Screening crystals of three elements by formation energy

Among 11 crystals of three elements, which one reaches a formation energy of −0.75 eV/atom, within 0.08 eV/atom? We calculate the formation energy with LDA in GPAW 26.7.0, candidate by candidate. The following table lists the mean nearest-neighbour distance of the candidates. All values come from earlier calculations.

```
candidate	structure	mean nearest-neighbour distance (Å)
KInO2	R-3m	2.23
CaBe2P2	P-3m1	2.33
TaVC2	R-3m	2.12
Al2NiCu	P-6m2	2.45
ZrCo6Si6	P6/mmm	2.34
In3SbP2	P3m1	2.56
Ti2Si3Ge	Aem2	2.61
HgPd2Sb	Heusler	2.82
WMoO4	P-6m2	2.01
YNiO3	P6_3/mmc	1.92
ZrV3C4	Pm-3m	2.12
```

Earlier results for crystals of three elements show a trend. Those with a larger mean nearest-neighbour distance mostly have a higher formation energy. We use this to guide the choice. The search begins with YNiO3, which gives −2.43 eV/atom. Below the target, so we move to a larger mean nearest-neighbour distance. Al2NiCu (2.45 Å) yields −0.33 eV/atom. The linear estimate from the last two results is a mean nearest-neighbour distance of about 2.34 Å. Among the remaining candidates, ZrCo6Si6 is nearest, with 2.34 Å. The result is −0.72 eV/atom. This crystal is the one sought. The search took three runs.